# Biaxial strain in the (0001) plane and the maximum atomic spin moment of Ti3Co3SiGe2 (P-62m)

The biaxial strain in the (0001) plane required for Ti3Co3SiGe2 (P-62m) to have a maximum atomic spin moment of 0.23 μB, within a tolerance of 0.01 μB, is found through a series of PBE calculations in VASP 6.6.1. Runs can be carried out at -1, -0.5, 0, +0.5 and +1 %, and at no other setting.

The first run, at −1 %, gives 0.13 μB. The value from the first run, made at the end of the available range, is too low. The search accordingly moves to the settings that remain on one side, beginning with 0 %, which gives 0.23 μB. This satisfies the tolerance, which concludes the search.